Target in-plane stress for VC (rock salt): search over biaxial strain in the (001) plane

This search targets an in-plane stress of 8.2 GPa, within 2.0 GPa, for VC (rock salt), varying the biaxial strain in the (001) plane. All runs use PBEsol in Quantum ESPRESSO 7.5. Calculations are available only at the following settings: -2, -1, +1 and +2 %.

At −1 %, the first run yields −8.4 GPa.

It is known that more stretching needs more tensile stress. As the value was too low, the search moved to +1 %, and the result was 7.4 GPa. This lies within the tolerance of the target value, and the search ends here.